**Search over biaxial strain in the (001) plane for a target mean nearest-neighbour distance in RuB2 (Pmmn)**

This section determines the biaxial strain in the (001) plane that gives RuB2 (Pmmn) a mean nearest-neighbour distance of 1.933 Å, within 0.002 Å, from MACE-MPA-0 calculations in MACE. The available settings are limited to 0, +0.8, +1.6 and +2.4 %.

Our starting point is +2.4 %, with a result of 1.949 Å.
So far the result is too high. From physics, stretching a crystal usually moves its atoms apart. This points to +1.6 %, and the run gives 1.933 Å.
This value is within the tolerance, which ends the search.